We search 14 crystals of space group I-4m2 that contain tellurium for a mean nearest-neighbour distance of 2.74 Å, allowing 0.02 Å. One candidate at a time is calculated with PET-MAD-S 1.6 in UPET. For all candidates, the mean atomic mass is known in advance:

```
candidate   mean atomic mass (u)
Zn5TeSe4                      77
PbBi2Te2S2                   135
GeBi2Te2S2                   116
GeBi2Te4                     143
Hg5TeS4                      126
Zn5TeS4                       58
ZnCd2Te3                     112
Cd5TeSe2S2                    91
InGeSbTe4                    117
GaPbBiTe4                    142
SnBi2Te2S2                   122
Mg5TeSe4                      57
Mg2HgTe2Se                    97
In2SnTe2S2                    95
```

Among crystals of space group I-4m2 that contain tellurium, a higher mean atomic mass mostly goes with a larger mean nearest-neighbour distance, as earlier results show. The search uses this to pick candidates.

First comes GeBi2Te2S2, whose mean nearest-neighbour distance is 2.84 Å. The result is too high. With a lower mean atomic mass of 97 u, Mg2HgTe2Se is next and gives 2.71 Å. The value falls short of the target. A crystal with a higher mean atomic mass is next, ZnCd2Te3 with 112 u, and it gives 2.75 Å. This is the crystal sought. It was found after three runs.